Among 11 crystals of space group R3, we look for one with a minimum direct gap of 4.24 eV, within 0.20 eV. The minimum direct gap is calculated for one candidate at a time with HSE06@PBE in GPAW. Before these calculations, each structure was relaxed with another method, PBE.

Each candidate comes with a known mean atomic mass, as listed here.

```
candidate   mean atomic mass (u)
Li2TaAsO6                  36.57
LuAl3O6                    35.19
HfCd2SnO6                  61.80
GaIn2BiSe6                 98.22
LiTaNbAgO6                 48.47
HfCd2GeO6                  57.19
NaLiTa2Se6                 86.57
Al2InP3                    43.62
ZnCdGe2O6                  41.90
MgHf2ZnO6                  54.27
Al2CdGeO6                  33.50
```

Among crystals of space group R3, a higher mean atomic mass has mostly gone together with a smaller minimum direct gap in earlier results, and the search makes use of this.

We start with Al2InP3. Its minimum direct gap is 2.54 eV. To bring the value up toward the target, we take Al2CdGeO6, with a lower mean atomic mass of 33.50 u. Its result is 4.28 eV. That result lies within the tolerance, which makes this crystal the one being sought. The search ends after two runs.